Which of 13 crystals of space group P4/nmm has a maximum zone-centre phonon frequency without LO shift of 245.21 cm⁻¹, to within 10.00 cm⁻¹? To answer this, the maximum zone-centre phonon frequency without LO shift is calculated for one candidate at a time, with r2SCAN in VASP. Each candidate's bulk modulus, known from earlier work of this kind, is given in the table that follows.

| candidate | bulk modulus (GPa) |
|---|---|
| ThSbSe | 84.0 |
| KCdBi | 22.1 |
| KMgBi | 22.2 |
| SrMgSi | 45.6 |
| ThSbS | 89.0 |
| NbSiP | 174.7 |
| ZrAg | 115.2 |
| Mg2Ge | 55.7 |
| NbSiBi | 119.2 |
| KMgSb | 25.3 |
| NbSiAs | 160.2 |
| ThSbTe | 73.1 |
| HfSiSe | 111.0 |

For crystals of space group P4/nmm, previous results indicate that the maximum zone-centre phonon frequency without LO shift is mostly higher where the bulk modulus is higher. The search makes use of this when choosing the next crystal.

1. The search begins with ThSbTe, for which the calculation gives 149.40 cm⁻¹.
2. The result is below the target. We therefore move to a higher bulk modulus and take NbSiBi (119.2 GPa), which gives 365.76 cm⁻¹.
3. Assuming a straight line through the last two results gives an estimated bulk modulus of 93.5 GPa. Of the candidates still open, ThSbS, with 89.0 GPa, is closest. It gives 249.57 cm⁻¹.

The result fits the target, so this is the crystal in question. In all, three runs were made.